Search for the share of Zr replaced by Hf that gives ZrSnS4 (Imma) the wanted volume per atom

For ZrSnS4 (Imma), the share of Zr replaced by Hf was sought at which the calculated volume per atom equals 23.10 Å³ within 0.02 Å³. All runs used PET-MAD-S 1.6+D3(BJ) in UPET. Only the settings 0, 25, 50, 75 and 100 % were accessible in the calculations.

Starting at 25 %, the calculation yields 23.23 Å³. This is above the target, and since a single run does not show which direction to take, a second run follows at 75 %, giving 23.00 Å³. The linear estimate based on the last two runs is about 53 %. Running at the nearest available setting, 50 %, yields 23.11 Å³. The result meets the target of 23.10 Å³ within the tolerance, which ends the search.